## Screening of crystals of space group R-3m for a target Debye temperature

Which of 10 crystals of space group R-3m has a Debye temperature of 186.9 K, within 20.0 K, is determined by calculating the Debye temperature for one candidate at a time with PET-OMat-S in UPET.

The table below lists the mean nearest-neighbour distance of each candidate, taken from earlier calculations.

```
candidate   mean nearest-neighbour distance (Å)
GdInN2                                     2.42
Sr2PCl                                     3.07
YbMnO2                                     2.31
Ni3Pd                                      2.49
Al2PN                                      2.23
YHg                                        3.17
Ag2Bi2SeS3                                 2.82
LiBiS2                                     2.77
NbCrN2                                     2.10
Al4NiIrRu2                                 2.54
```

For crystals of space group R-3m, earlier results indicate that the Debye temperature is mostly lower where the mean nearest-neighbour distance is larger. Candidates are chosen accordingly.

Calculation of the first candidate, LiBiS2, yields 245.0 K.

As the last value lies above the target, Ag2Bi2SeS3, with a larger mean nearest-neighbour distance of 2.82 Å, follows. It yields 167.4 K.

This is the crystal that was looked for. The search is concluded after two runs.